I look among 10 crystals that contain lead for one with a minimum direct gap of 1.424 eV, to within 0.080 eV. Each candidate is calculated in turn with PBEsol in GPAW.

The formation energy of every candidate is known from earlier calculations. I list them here.

| candidate | structure | formation energy (eV/atom) |
|---|---|---|
| Pb2SeS | P4/nmm | -0.533 |
| CdPbSb4O12 | P-31m | -1.459 |
| SrZr2PbO6 | R3m | -2.943 |
| Pb3TeSe2 | P2_1/m | -0.470 |
| MgZn2Pb3Te6 | P3m1 | -0.303 |
| Si3Ge5SnPb | P1 | 0.095 |
| NaPb2BiO6 | P4mm | -1.031 |
| Zn2PbSeS2 | I-4m2 | -0.534 |
| Cd2PbSeS2 | P3m1 | -0.482 |
| CsPbIBr2 | Amm2 | -1.328 |

For crystals that contain lead, earlier results suggest that the minimum direct gap is mostly smaller where the formation energy is higher. I pick candidates on that basis.

First candidate: SrZr2PbO6. Its minimum direct gap comes out as 3.695 eV.

Since the value is too high, I pick NaPb2BiO6, whose formation energy is higher at -1.031 eV/atom. Result: 0.779 eV.

The linear estimate from the last two results is a formation energy of roughly -1.454 eV/atom. The closest remaining candidate is CdPbSb4O12, at -1.459 eV/atom. Result: 2.275 eV.

Taking the last two results as a straight line, the target lies at a formation energy near -1.216 eV/atom, so I calculate CsPbIBr2 (-1.328 eV/atom) next: 1.452 eV.

This is the crystal I was looking for, and the search ends after four runs.